Among 10 crystals of space group R3m, we looked for a maximum zone-centre phonon frequency without LO shift of 317 cm⁻¹ to within 6 cm⁻¹, calculating one candidate at a time with GFN1-xTB in tblite. The table below gives the known mean atomic mass of each candidate.

| candidate | mean atomic mass (u) |
|---|---|
| Ga4InAs5 | 76.83 |
| Al4GaAsP4 | 37.65 |
| Al7AsP6 | 32.12 |
| BN | 12.41 |
| Si3Sn7 | 91.52 |
| Al2Ga3As5 | 63.77 |
| GaInAsP | 72.61 |
| Si2Ge7Sn | 68.33 |
| Al5Ga2Sb2As5 | 63.75 |
| Al4GaAs4P | 50.83 |

Earlier results for crystals of space group R3m showed that those with a higher mean atomic mass mostly have a lower maximum zone-centre phonon frequency without LO shift. This guided the choice of candidates. The first candidate was Ga4InAs5, and its maximum zone-centre phonon frequency without LO shift came out as 256 cm⁻¹. The value was below the target. We moved to a lower mean atomic mass and took GaInAsP (72.61 u), which gave 318 cm⁻¹. This crystal met 317 cm⁻¹, which ended the search after two runs.